## The volume per atom of SiGe3 (P-4m2) as a function of strain along [001] under uniaxial stress

Using r2SCAN in GPAW, we look for the strain along [001] under uniaxial stress at which SiGe3 (P-4m2) reaches a volume per atom of 22.37 Å³, allowing a deviation of 0.02 Å³. It is worth keeping in mind that the runs are limited to a fixed set of settings, namely -1, 0, +1 and +2 %.

At 0 %, the starting point, the result is 22.16 Å³.

As stretching a crystal usually gives it more volume, and the present value is too low, the search moves towards +2 %. With this setting we obtain 22.38 Å³.

The result therefore meets the target of 22.37 Å³ within the tolerance, and we end the search.